## Locating a crystal with a chosen minimum direct gap among crystals of space group Cm

The question is which of 11 crystals of space group Cm has a minimum direct gap of 0.45 eV, within 0.05 eV. We calculate the minimum direct gap for one candidate at a time, with r2SCAN+D3(BJ) in VASP.

Earlier calculations already give the mean nearest-neighbour distance for every candidate. These values are collected in the following table.

```
candidate    mean nearest-neighbour distance (Å)
W2MoSe2S4                                   2.43
NaZr2HO5                                    1.81
Bi3SbTe5S                                   2.94
BiSb3Te3Se3                                 2.88
BiSb3Te4Se2                                 2.98
AsP5                                        2.24
BiP5                                        2.29
ZrSn3S8                                     2.56
SbP5                                        2.28
Zr4Se5S3                                    2.60
ZrHfSe2S2                                   2.58
```

Previous results for crystals of space group Cm suggest a rule we can use here: a larger mean nearest-neighbour distance mostly comes with a smaller minimum direct gap. We pick candidates accordingly.

We start with BiP5 and obtain a minimum direct gap of 0.60 eV.

Since we are above the target, we move to a larger mean nearest-neighbour distance. W2MoSe2S4, at 2.43 Å, gives 1.52 eV.

Contrary to the rule of thumb, W2MoSe2S4 took us further from the target. The mean nearest-neighbour distance evidently does not decide everything, and the search goes on. We are above the target and go to a larger mean nearest-neighbour distance: the calculation for Bi3SbTe5S, with a mean nearest-neighbour distance of 2.94 Å, yields 0.48 eV.

This value matches the target of 0.45 eV, so the crystal is the one sought, and we stop here.